Ta2O5 (Cmmm): effective hole mass against biaxial strain in the (100) plane

Ta2O5 (Cmmm): vary biaxial strain in the (100) plane until the effective hole mass is 2.181 mₑ (tolerance 0.004 mₑ). Calculated with PBE+rVV10L using VASP. Crystal structures were relaxed with r2SCAN before these calculations. Runs are available only at -0.5, 0, +0.5 and +1 %.

Start at 0 %. Result: 2.156 mₑ. Low by more than the tolerance. Second point at +1 %: 2.211 mₑ. A line through the last two results gives about +0.45 %. Nearest setting is +0.5 %, result 2.184 mₑ. That meets the tolerance. No further runs needed.